# Sifting through crystals of space group R-3m for a given Debye temperature

Calculations with MEAM in LAMMPS are made one candidate at a time, to find which of 10 crystals of space group R-3m has a Debye temperature of 384.5 K, within 7.0 K.

The table below lists the mean nearest-neighbour distance of each candidate, taken from earlier calculations.

```
candidate  mean nearest-neighbour distance (Å)
Fe4Ni                                     2.54
Li                                        3.11
TiV                                       2.83
MgAl                                      3.01
Mg                                        3.19
AlNi                                      2.53
CrCo3                                     2.50
AlPt                                      2.59
Mn2Fe3Co3                                 2.47
CoNi3                                     2.49
```

Guided by earlier results for crystals of space group R-3m, the search relies on the finding that those with a larger mean nearest-neighbour distance mostly show a lower Debye temperature.

Starting with MgAl, the calculation gives 407.5 K. Above the target, then. Next in line is Li, chosen for its larger mean nearest-neighbour distance of 3.11 Å, and it gives 380.5 K. This is the crystal the search was looking for, found after two runs.